Which of the crystals that contain tin has the wanted maximum atomic spin moment

Out of 14 crystals that contain tin, we want one whose maximum atomic spin moment comes to 1.70 μB, with a tolerance of 0.20 μB. The maximum atomic spin moment is computed with PBE+U in VASP, one candidate after another. Here are the volumes per atom of the candidates, all from earlier calculations.

```json
[
  {"candidate": "Zn3Fe8SnO16 (P-4m2)", "volume per atom (Å³)": 11.36},
  {"candidate": "Ba4Cr3SnO12 (C2/m)", "volume per atom (Å³)": 13.04},
  {"candidate": "Ca2CoSn2O7 (P-42_1m)", "volume per atom (Å³)": 16.29},
  {"candidate": "KCo2SnF9 (C2/c)", "volume per atom (Å³)": 14.32},
  {"candidate": "NaCrSn2O6 (C2/c)", "volume per atom (Å³)": 13.05},
  {"candidate": "Eu2CoSn2O7 (P-42_1m)", "volume per atom (Å³)": 17.13},
  {"candidate": "Ni4SnO8 (R-3m)", "volume per atom (Å³)": 11.30},
  {"candidate": "MnTlSnF7 (Cmcm)", "volume per atom (Å³)": 15.62},
  {"candidate": "Rb2Mn3SnO9 (P6_3/m)", "volume per atom (Å³)": 16.92},
  {"candidate": "SrMnSnO4 (P2_12_12_1)", "volume per atom (Å³)": 16.49},
  {"candidate": "LiNi2SnF9 (Cccm)", "volume per atom (Å³)": 11.66},
  {"candidate": "Eu2Pt2Sn (P4/mbm)", "volume per atom (Å³)": 24.87},
  {"candidate": "EuFe4Sn2 (Pnnm)", "volume per atom (Å³)": 18.53},
  {"candidate": "EuAg2Sn3Sb (Pnma)", "volume per atom (Å³)": 26.32}
]
```

Within crystals that contain tin, earlier results link the two properties. Crystals with a larger volume per atom mostly have a larger maximum atomic spin moment, and we pick the next candidate with this in mind.

1. The first candidate is SrMnSnO4, and its maximum atomic spin moment comes out as 4.58 μB.
2. Too high. We pick Ni4SnO8, whose volume per atom is smaller at 11.30 Å³, and obtain 1.79 μB.

This is the one we were looking for, found after two runs.